**Tuning the volume per atom of ZnTe (P6_3mc) by pressure**

This section finds the pressure at which the volume per atom of ZnTe (P6_3mc) comes to 27.0 Å³, within 0.1 Å³, using calculations with HSE06 in the unnamed code. Calculations are available only at 0, 1, 2 and 4 GPa.

At 0 GPa, the first calculation gives 29.0 Å³. The value found up to this point is too high. Pressure lowers the volume per atom, so the search moves to 1 GPa, where the result is 28.4 Å³. By a linear estimate from the last two runs, the target lies at about 3.3 GPa. The closest setting that can be used is 4 GPa, and it gives 27.0 Å³. The run at 4 GPa gives 27.0 Å³, which meets the target of 27.0 Å³. This ends the search after three runs.